We calculate the surface energy of 10 films with (10-10) faces one by one with PBEsol in the unnamed plane-wave code until one reaches 2.44 J/m² within 0.10 J/m². The following table collects the mean nearest-neighbour distance of the candidates from earlier calculations.

```
candidate,crystal structure,film,mean nearest-neighbour distance (Å)
PtTe(10-10),NiAs type,14.6 Å,2.77
TiPdGe(10-10),P-62m,7.6 Å,2.53
Al3Pt2(10-10),P-3m1,3.6 Å,2.46
AuSn(10-10),NiAs type,15.0 Å,2.79
PtRh(10-10),R-3m,5.5 Å,2.61
Cu3AuSn4(10-10),P-3m1,10.8 Å,2.58
FeCo8Ni3(10-10),P-31m,11.1 Å,2.39
InAs(10-10),wurtzite,7.5 Å,2.60
WB3(10-10),R-3m,7.5 Å,1.81
Ni2Cu7(10-10),P-31m,3.7 Å,2.38
```

The search relies on earlier results for films with (10-10) faces, in which a larger mean nearest-neighbour distance mostly comes with a lower surface energy.

For WB3(10-10), the first candidate, we get 3.88 J/m². The last value lies above the target, so the next candidate needs a larger mean nearest-neighbour distance. We choose FeCo8Ni3(10-10) (2.39 Å), which gives 2.90 J/m². A linear estimate from the last two results suggests a mean nearest-neighbour distance of roughly 2.66 Å. The closest remaining candidate is PtRh(10-10), with 2.61 Å, whose calculation yielded 2.41 J/m². This crystal is the one the search looks for, so it ends here.